Finding a wanted density among crystals that contain nickel

The task is to identify, from 10 crystals that contain nickel, a crystal whose density equals 8.269 g/cm³ within 0.080 g/cm³. I proceed candidate by candidate, calculating the density with SevenNet-0 in SevenNet. I list here the mean atomic mass of the candidates, a quantity already available for all of them.

```
candidate,structure,mean atomic mass (u)
Co2Ni3Pt3,P4mm,110
FeCoNi,P3m1,58
Fe2NiCu2,Immm,59
Ni3Bi2S2,C2/m,94
Sc3NiBC3,Cm,30
Fe3Ni2,P4/mmm,57
NiCu,P4/nmm,61
Ni2Si,P6_3/mmc,48
Ni3PtTe3Se,P3m1,104
FeNi2,I4/mmm,58
```

In earlier results for crystals that contain nickel, the mean atomic mass and the density have mostly risen together, a higher mean atomic mass going with a higher density. I follow this trend in picking the next candidate. For FeNi2, the first candidate, I obtain 8.939 g/cm³. Too high. The next choice is therefore Ni2Si, with a lower mean atomic mass of 48 u. Its result is 7.361 g/cm³. From the last two results, a linear estimate gives a mean atomic mass of about 54 u for the target. The candidate left with the closest mean atomic mass is Fe3Ni2 (57 u), and it gives 8.294 g/cm³. With this, I have found the crystal sought. The search took three runs.